Locating a desired maximum gap near the Fermi level among indium-doped crystals

To find which of 15 indium-doped crystals has a maximum gap near the Fermi level of 1.92 eV within 0.07 eV, I calculated the candidates one by one using CP2K at the LDA level.

The change in volume per atom of each candidate is known from earlier calculations and is listed in the following table.

| candidate | crystal structure | defect | change in volume (%) |
|---|---|---|---|
| CdH2O2 | P-3m1 | In-doped, +1% biaxial strain in the (0001) plane, cell of 30 atoms | 1.29 |
| GaAgTe2 | I-42d | In-doped, cell of 32 atoms | 1.27 |
| GaAs | zinc blende | In-doped, cell of 54 atoms | 0.86 |
| MgSnAsP | I2_12_12_1 | In-doped, cell of 32 atoms | 0.15 |
| GeSnO4 | I-4m2 | In-doped, cell of 30 atoms | 1.12 |
| Si3Ge7 | R3m | In-doped, cell of 30 atoms | 1.87 |
| ZnCu2GeS4 | I-42m | In-doped, cell of 40 atoms | 2.28 |
| AlGaAsP | Pmm2 | In-doped, cell of 32 atoms | 1.35 |
| Si4SnC5 | P3m1 | In-doped, cell of 40 atoms | -0.04 |
| Cd2HgS3 | Imm2 | In-doped, −0.75% biaxial strain in the (001) plane, cell of 30 atoms | 0.88 |
| ZnS | zinc blende | In-doped, cell of 32 atoms | 2.89 |
| Al2Ga3As2P3 | R3m | In-doped, cell of 30 atoms | 1.54 |
| SiGeO4 | I-4 | In-doped, +2.25% biaxial strain in the (001) plane, cell of 24 atoms | 3.30 |
| Al2CdS4 | spinel | In-doped, cell of 28 atoms | 2.21 |
| MgCdS2 | R-3m | In-doped, cell of 28 atoms | 0.58 |

Among indium-doped crystals, a larger change in volume per atom has mostly gone with a larger maximum gap near the Fermi level in earlier results. This guided the choice of candidates.

1. I began with In-doped Si3Ge7, which gave 0.24 eV.
2. The value was too low. In-doped ZnS has a larger change in volume per atom (2.89 %) and gave 1.62 eV.
3. From the last two results, a linear estimate pointed to a change in volume per atom of about 3.11 %. Among the remaining candidates, In-doped SiGeO4 was closest, with 3.30 %, and its result was 3.99 eV.

The results and the search rule place the wanted crystal at a change in volume per atom between 2.89 % and 3.30 %. Because no untried candidate lies in that range, the search ends here after three runs. Of the crystals computed, In-doped ZnS came nearest, at 1.62 eV.